# The biaxial strain in the (10-10) plane at which W2C (P-31m) attains a given mean nearest-neighbour distance

A search was made for the biaxial strain in the (10-10) plane at which the mean nearest-neighbour distance of W2C (P-31m) equals 2.1240 Å to within 0.0010 Å, using PET-OMat-S as implemented in UPET. Calculations are available only at -1.2, 0, +1.2 and +2.4 %, so the search is confined to these settings.

Starting at 0 %, the calculation gives 2.1209 Å.

It is known that stretching a crystal usually moves its atoms apart. As the result so far was too low, the search continued with +2.4 %, yielding 2.1279 Å.

From the last two runs, a linear estimate puts the target at roughly +1.1 %. The closest setting that can be used is +1.2 %, where the value is 2.1243 Å.

That result falls within the tolerance, which brought the search to an end.